Share of Li replaced by Na needed for a chosen mean nearest-neighbour distance in LiCuCl2 (P3m1)

The mean nearest-neighbour distance of LiCuCl2 (P3m1) should come to 2.3584 Å, within 0.0040 Å. I search over the share of Li replaced by Na, with PBE in the unnamed code. I can only run the calculation at 0, 33.3, 66.7 and 100 %.

I begin with 66.7 % and get 2.3961 Å.

The result is too high. With only one point I do not know which way to move, so I run 0 %: 2.3559 Å.

That is within the tolerance, so I stop here.